# Picking out one of the crystals of four elements by its formation energy

Using Quantum ESPRESSO with PBEsol, I went through 13 crystals of four elements one at a time to find one with a formation energy of -0.45 eV/atom, within 0.10 eV/atom. From earlier calculations, the volume per atom of each candidate is already known:

| candidate | structure | volume per atom (Å³) |
|---|---|---|
| Na2In3AgS6 | C2/m | 20.09 |
| Ga2BSb2As | I-4m2 | 18.89 |
| SrSc2TiO6 | P4/mmm | 12.34 |
| YAl3Ga2N6 | P3m1 | 11.87 |
| NaSbSeO | R3m | 19.10 |
| Al2Ga2GeO8 | C2/m | 10.29 |
| GaCd2AgO4 | Aem2 | 14.75 |
| Mg2HfTiO6 | P4mm | 12.89 |
| Al3AsPN | Imm2 | 17.05 |
| CoNiSi2Ge2 | R-3m | 13.70 |
| LiAuRe2O8 | I-4 | 13.06 |
| In2Ag5Au2Pd | Pm | 17.52 |
| TaAlCoRu | P4mm | 13.61 |

Among crystals of four elements, a larger volume per atom has mostly gone with a higher formation energy in earlier results, so the search uses that as a guide.

1. YAl3Ga2N6 goes first and comes out at -1.10 eV/atom.
2. The result is below the target, so the next candidate should have a larger volume per atom. CoNiSi2Ge2 has 13.70 Å³ and comes out at -0.36 eV/atom.

So this crystal is the one, and no further candidates need checking.